This search goes through 12 crystals of space group P1 that contain oxygen to find one whose band gap is 2.52 eV, within 0.10 eV. Candidates are run one at a time with r2SCAN in GPAW.

The table below lists the formation energy of every candidate, as known from earlier calculations.

| candidate | formation energy (eV/atom) |
|---|---|
| Na4MgZnSi2O8 | -2.4689 |
| Rb8SiGeO8 | -1.9388 |
| Ta6NbSbN8O8 | -1.8869 |
| LuScSiGeO7 | -3.0909 |
| Al4In2WO12 | -2.5689 |
| ZrGe2S2O4 | -1.7610 |
| Mg3ZnSi2Sn2O12 | -2.4202 |
| MgZnCdO3 | -1.8517 |
| Ge2SnS2O4 | -1.2110 |
| TiGe2S2O4 | -1.6391 |
| Zn2Ag4Si2S5O3 | -0.9678 |
| Ge2SnS4O2 | -0.7526 |

For crystals of space group P1 that contain oxygen, earlier results suggest that the band gap is mostly smaller when the formation energy is higher. The choice of candidates follows this trend.

The first candidate is Ge2SnS2O4, and its band gap comes out as 2.24 eV. The target lies above this result, so the search continues with ZrGe2S2O4, which has a lower formation energy of -1.7610 eV/atom. It yields 2.77 eV. A straight line through the last two results puts the target at a formation energy of about -1.5016 eV/atom. Of the candidates left, TiGe2S2O4 comes nearest (-1.6391 eV/atom), and it gives 2.54 eV. Since this matches 2.52 eV within the tolerance, the search ends with this crystal.